Looking for the right minimum direct gap among sheets that contain gallium

There are 12 sheets that contain gallium to choose from, and the target is a minimum direct gap of 1.04 eV, within 0.05 eV. Each candidate gets its own rev-vdW-DF2 calculation in VASP.

Earlier calculations already give the mean nearest-neighbour distance of each candidate, as the table shows.

\begin{tabular}{lrr}
\hline
candidate & form & mean nearest-neighbour distance (Å) \\
\hline
GaSBr & single layer & 2.464 \\
GaIn3Se3S & 2 layers & 2.561 \\
GaInTeSe & single layer & 2.605 \\
Ga2TeS & single layer & 2.485 \\
AlGaO3 & single layer & 1.831 \\
Ga2SeS & 4 layers & 2.417 \\
GaInS3 & 2 layers & 2.349 \\
GaS & parallel, S over S & 2.347 \\
Ga4Se3S & single layer & 2.429 \\
Ga3In3Se4S2 & 2 layers & 2.497 \\
Ga3InSe4 & 2 layers & 2.500 \\
GaInSe2 & single layer & 2.580 \\
\hline
\end{tabular}

Among sheets that contain gallium, a larger mean nearest-neighbour distance has mostly gone together with a smaller minimum direct gap in earlier results, and that pattern guides the search. To begin, Ga3In3Se4S2 is calculated. Its minimum direct gap is 1.19 eV. Too high, then. Next is GaIn3Se3S, whose mean nearest-neighbour distance of 2.561 Å is larger, and it yields 1.05 eV. That matches the target of 1.04 eV, so this crystal is the one sought.